I searched for the biaxial strain in its plane that gives Mo3TeS5 (single layer) a minimum direct gap of 1.55 eV, accepting a deviation of 0.02 eV. All runs used PBE with GPAW. Please keep in mind that only 0, +0.5, +1 and +2 % can be computed. Intermediate settings are not accessible.

At +0.5 %, the calculation gives 1.45 eV.

Too low, but with only one run the direction is unknown. A run at 0 % gave 1.55 eV. That is close enough to the target of 1.55 eV, and the search concludes after two runs.